At which pressure does the lattice parameter c of Hf3TiS8 (I-42m) reach 12.39 Å, within 0.02 Å? We answer this with PBEsol calculations in GPAW. The available settings are 0, 3, 6 and 9 GPa. No other settings can be run.

We start at 9 GPa. The result is 12.27 Å. So far the result is too low. We know that pressure usually shortens the lattice parameters. This points to 6 GPa, which gives 12.38 Å. This is within the tolerance, so the search ends.